## Finding the biaxial strain in the (0001) plane for a set volume per atom in WMoSeS3 (P3m1)

This entry finds the biaxial strain in the (0001) plane at which the volume per atom of WMoSeS3 (P3m1) reaches 16.525 Å³, within 0.030 Å³. Calculations with PET-OMAD-S+D3(BJ) in UPET 0.3.1 supply each value. Only the settings -2.25, -1.5, -0.75 and 0 % are available for this search.

At 0 %, the first calculation gives 16.935 Å³. The value so far is too high. Since stretching a crystal usually gives it more volume, the search moves to -0.75 %, which gives 16.732 Å³.

By a linear estimate from the last two runs, the target lies at about -1.51 %. At the nearest setting, -1.5 %, the result is 16.532 Å³. This meets the target of 16.525 Å³ within the tolerance, so no further run follows.